Target ionisation energy among films with (11-20) faces

This page records a search among 9 films with (11-20) faces for an ionisation energy of 4.563 eV, within 0.060 eV. Each candidate is calculated in turn with PBE in VASP 6.6.1. Prior to these calculations, the structures were relaxed with PBEsol.

From earlier calculations, the following values of band gap are available for the candidates:

| candidate | crystal structure | film | band gap (eV) |
|---|---|---|---|
| AlInTeC(11-20) | R3m | 5.8 Å | 0.38 |
| Ca2IN(11-20) | R-3m | 3.8 Å | 1.37 |
| ZnSiN2(11-20) | R-3m | 8.5 Å | 1.31 |
| Pb3SeS2(11-20) | P-3m1 | 8.4 Å | 1.23 |
| Cs2BrCl(11-20) | R-3m | 10.0 Å | 4.00 |
| AgBr(11-20) | wurtzite | 13.1 Å | 1.56 |
| LiTaO3(11-20) | R3c | 7.7 Å | 3.15 |
| LiCuBrCl(11-20) | P3m1 | 5.8 Å | 2.55 |
| Al2CS(11-20) | P3m1 | 5.2 Å | 0.81 |

Earlier results for films with (11-20) faces show that those with a larger band gap mostly have a higher ionisation energy. This was used to guide the choice of candidates.

A first calculation for ZnSiN2(11-20) yields 5.255 eV.

Since the value is too high, a smaller band gap is looked for. Al2CS(11-20) (0.81 eV) is chosen and gives 4.514 eV.

Since the result lies within the tolerance of the target, the search among the crystals is ended here, after two runs.